Selecting from films with (11-20) faces by their electron affinities

Which of 11 films with (11-20) faces has an electron affinity of 4.13 eV, within 0.04 eV? To find out, the electron affinity is calculated with PBE in GPAW 26.7.0 for one candidate at a time. The structures used here are those obtained from a preceding relaxation with LDA.

The table that follows lists the band gap of each candidate, taken from earlier calculations.

```
candidate,crystal structure,film,band gap (eV)
Ga4SbAsP2(11-20),–,"8 Å, As at the surface",0.97
AlGa2Sb3(11-20),P3m1,4.3 Å,1.15
LiZnSb(11-20),P6_3mc,8.7 Å,0.68
AlGaInAs3(11-20),–,"8 Å, As at the surface",1.11
Ga3AsP2(11-20),P3m1,7.7 Å,1.10
LiBSe2(11-20),P3m1,8.8 Å,1.27
GaBSbAs(11-20),R3m,3.8 Å,1.18
AlGaSbAs(11-20),R3m,4.1 Å,1.49
GaSb(11-20),–,"8 Å, Sb at the surface",0.96
Na2BrCl(11-20),R-3m,15.9 Å,4.13
InCuO2(11-20),P6_3/mmc,6.6 Å,0.35
```

Within films with (11-20) faces, earlier results show the electron affinity mostly falling as the band gap rises, so that a larger band gap points to a smaller electron affinity. This guides the selection.

The search starts with LiZnSb(11-20). Its electron affinity is 3.26 eV. The result lies below the target. The next candidate therefore has a smaller band gap, namely InCuO2(11-20) at 0.35 eV, and gives 4.14 eV. Since this falls within the tolerance, the search is complete and this crystal is the answer.